The question is which share of Bi replaced by Sb brings the formation energy of CdSnBi2 (I-42d) to 0.038 eV/atom, within 0.006 eV/atom. Calculations with PET-MAD-S 1.6 in UPET answer it. The set of possible settings is limited to 0, 25, 50, 75 and 100 %.

At 100 %, the first result is −0.093 eV/atom. The first setting lay at the edge of the range. The resulting value was too low. The search could only continue in one direction. It continued with 50 %. The value there is −0.026 eV/atom. A straight line through the last two results points to roughly 2 %. The next run uses 0 %, the nearest setting. It yields 0.036 eV/atom. At 0 %, the result is 0.036 eV/atom. This meets the target of 0.038 eV/atom. The search took three runs.

The table lists every run described above, in the order made.

| share replaced (%) | formation energy (eV/atom) |
|---|---|
| 100 | −0.093 |
| 50 | −0.026 |
| 0 | 0.036 |